### Finding the strain along a shortest lattice vector under uniaxial stress for a target band gap in GeSb2Te4 (single layer)

This search concerns GeSb2Te4 (single layer) and its band gap. The target is 0.74 eV, with a tolerance of 0.01 eV. The setting to vary is the strain along a shortest lattice vector under uniaxial stress, and the runs use PBE in ABINIT. We can run calculations at the following settings only: -1, 0, +1 and +2 %.

The first setting tried is -1 %. The calculation gives 0.81 eV.

With the starting setting at the edge of what is available and its result above the target, the search can only proceed in one direction. It moves to 0 %, where the calculation returns 0.79 eV.

A linear estimate from the last two runs puts the target near +2.5 %. The closest setting that can be used is +2 %. The run there gives 0.67 eV.

A straight line through the last two runs reaches the target at about +0.8 %. The nearest available setting is +1 %. It gives 0.74 eV.

That meets the target of 0.74 eV. No further runs are needed.

The runs described above are summarized in the next table. Their order is the order in which they were made.

```
strain (%)  band gap (eV)
-1                   0.81
0                    0.79
2                    0.67
1                    0.74
```